Calculations with PET-MAD-S 1.6 in UPET are used to find the biaxial strain in the (001) plane at which the mean nearest-neighbour distance of GaInAsP (P-4m2) comes to 2.485 Å, within 0.001 Å. For this question the available settings are -0.75, 0, +0.75 and +1.5 %. No other values can be computed.

A first run is made at 0 %. It gives 2.477 Å.

It is known that stretching a crystal usually moves its atoms apart. As the value obtained so far is too low, the search moves to +0.75 %, and the result there is 2.484 Å. This is within the tolerance of the target, so the search ends after two runs.